Which of 9 crystals with the Heusler structure has a minimum optical phonon frequency of 139.9 cm⁻¹, within 5.0 cm⁻¹, is determined by calculating the minimum optical phonon frequency of one candidate at a time with r2SCAN in the unnamed plane-wave code. The mean nearest-neighbour distance of each candidate is known from earlier calculations and is listed below.

| candidate | mean nearest-neighbour distance (Å) |
|---|---|
| Li2TiAl | 2.6725 |
| TaCu2W | 2.6444 |
| MnPd2Ge | 2.6788 |
| TiCo2Ge | 2.5131 |
| TaNb2W | 2.8246 |
| ScZn2Au | 2.7529 |
| LiAl2Co | 2.5168 |
| Al2CuRh | 2.5756 |
| Mg2ZnAg | 2.8434 |

Earlier results for crystals with the Heusler structure show that those with a larger mean nearest-neighbour distance mostly have a lower minimum optical phonon frequency. This guides the choice of candidates.

1. Starting with TaCu2W, the calculated minimum optical phonon frequency is 111.2 cm⁻¹.
2. Since the value falls short of the target, the search moves to a smaller mean nearest-neighbour distance and takes Al2CuRh (2.5756 Å). Its result is 139.6 cm⁻¹.

The result agrees with the target of 139.9 cm⁻¹ within the tolerance, and this crystal is therefore the one that was sought.